For 11 crystals of space group P3m1, the transverse speed of sound is calculated successively with SevenNet-l3i5+D3(BJ) in SevenNet until one is found with a value of 3.13 km/s, within 0.08 km/s.

The volumes per atom of the candidates are known from previous calculations and are given below.

```
candidate    volume per atom (Å³)
MgCd3Te2Se2                31.207
Cd3HgTe2Se2                31.832
GaAlP2                     20.198
AlIn2P3                    23.617
MgHgS2                     24.098
Mg3Cd3Se5S                 26.786
LaAgSeO                    23.113
AlCuNCl                    13.665
AlIn2N3                    13.950
Al4As3P                    22.025
HfSiC2                     13.290
```

Earlier results for crystals of space group P3m1 show that those with a larger volume per atom mostly have a lower transverse speed of sound, and this tendency guides the choice of candidates. The search begins with Mg3Cd3Se5S, for which the calculation gives 1.82 km/s. This result is too low, so a crystal with a smaller volume per atom is taken next: AlIn2N3, whose volume per atom is 13.950 Å³. It gives 3.15 km/s. The result matches the target of 3.13 km/s, so this crystal is the one sought, found after two runs.